At which strain along [001] under uniaxial stress does the density of Mn3W3B4 (Amm2) come to 12.589 g/cm³, within 0.008 g/cm³? This is determined below with MACE-MPA-0 in MACE 0.3.16. The settings considered here are restricted to 0, +1, +2 and +3 %.

Starting at +1 %, the calculation gives 12.539 g/cm³. It is known that stretching a crystal usually lowers its density. With the current value too low, the calculation was therefore repeated at 0 %, which yielded 12.592 g/cm³. With this value, the target of 12.589 g/cm³ is met within the tolerance, so the search was ended after two runs. An exact value of 12.589 g/cm³ would correspond, by interpolation between the runs, to roughly +0.06 %.